The question is which of 12 crystals of space group C2/m that contain titanium has a mean nearest-neighbour distance of 2.9080 Å. A tolerance of 0.0300 Å is allowed. Each candidate is calculated one at a time with PET-OMat-S in UPET.

The table below lists the known mean atomic mass of each candidate.

```
candidate   mean atomic mass (u)
Ti5VN6                      31.2
TiTaAl6                     48.8
TiNb2Al9                    39.7
TiGa6W                      81.3
TiIn6W                     115.1
HfTi2                       91.4
TiAl6W                      49.2
Hf3TiNb2N6                  71.1
TiPt2SnS8                   67.8
Zr4TiN5                     48.3
HfTiMo2Si4                  66.3
Ti4CN3                      30.7
```

For crystals of space group C2/m that contain titanium, mean atomic masses and mean nearest-neighbour distances mostly rise together in earlier results. So a higher mean atomic mass points to a larger mean nearest-neighbour distance. The choice follows this rule.

First candidate: HfTiMo2Si4, with a mean nearest-neighbour distance of 2.5362 Å. The value is too low. We choose HfTi2, whose mean atomic mass is higher, at 91.4 u. It returns 2.9230 Å. That is the crystal we wanted. The search took two runs.